We look for a minimum direct gap of 1.5 eV, within 0.1 eV, among 9 crystals that contain tellurium. Each candidate is calculated in turn with r2SCAN+D3(BJ) in GPAW. Structural relaxation was done first, with PBE, and the calculations here were run on the resulting structures. The table below gives the known mean atomic mass of each candidate.

| candidate | structure | mean atomic mass (u) |
|---|---|---|
| ZnCd3Te4 | P-43m | 114.13 |
| Ga2TeS2 | I4_1md | 66.23 |
| As2TeS2 | I4_1md | 68.31 |
| Zn3HgTe4 | P3m1 | 113.39 |
| Zn3CdTe4 | P3m1 | 102.37 |
| MgZn2CdTe4 | P3m1 | 97.23 |
| Cd4Te3Se | Cm | 113.93 |
| K6HgTe4 | P6_3mc | 85.96 |
| ZnCdTe2 | R3m | 108.25 |

The choice is guided by a trend seen earlier for crystals that contain tellurium. Those with a higher mean atomic mass mostly show a smaller minimum direct gap.

1. The first candidate is K6HgTe4, with a minimum direct gap of 1.7 eV.
2. Since the value lies above the target, we take MgZn2CdTe4, whose mean atomic mass is higher at 97.23 u. Its result is 1.5 eV.

So this crystal meets the target 1.5 eV, and no further candidates need to be checked.